### Screening crystals that contain oxygen by bulk modulus

Among 12 crystals that contain oxygen, one with a bulk modulus of 138.2 GPa is sought, within 5.0 GPa. The candidates are calculated one by one with r2SCAN+D3(BJ) in the unnamed plane-wave code.

The following values of the formation energy were calculated earlier. There is one per candidate.

```
candidate          formation energy (eV/atom)
SrZnSO (Cmcm)                          -2.096
AlInCu2O4 (P-3m1)                      -1.704
MgZnH4O4 (C2/m)                        -1.589
MgSnO3 (R-3)                           -2.371
Sc3ZnGaCdO8 (R3m)                      -2.852
La2AlGaO6 (C2/m)                       -3.347
ZnGaIn3CdO8 (R3m)                      -1.778
ScZn2Ga3O8 (R-3m)                      -2.314
ScGaIn2O6 (R3)                         -2.405
Sr3LiTaO6 (R-3c)                       -3.133
Sc2ZnO4 (spinel)                       -3.225
CaMgH4O4 (C2/m)                        -1.952
```

Among crystals that contain oxygen, a higher formation energy usually goes with a lower bulk modulus. The search uses this to pick the next candidate. For ScZn2Ga3O8, the first candidate, the bulk modulus is 189.5 GPa. This is too high. So a crystal with a higher formation energy is next: AlInCu2O4, with -1.704 eV/atom. It gives 161.2 GPa. The value is too high. The next crystal, MgZnH4O4, has a higher formation energy of -1.589 eV/atom. The result is 63.6 GPa. The search ends here without a match. Based on the results so far and the rule that guided the search, the wanted crystal should have a formation energy between -1.704 eV/atom and -1.589 eV/atom. None of the untried candidates falls in that range. The closest result was that of AlInCu2O4, at 161.2 GPa.